At which biaxial strain in the (110) plane does the density of AlCo (CsCl type) come to 6.066 g/cm³, within 0.007 g/cm³? We answer this with PBE runs in VASP. The only settings we can calculate are -0.5, 0, +0.5 and +1 %.

Starting point 0 %. Result: 6.155 g/cm³.

The current value is too high. Because stretching a crystal usually lowers its density, the search continues with +1 % and gets 6.067 g/cm³. The value is close enough to 6.066 g/cm³, so the search closes after two runs.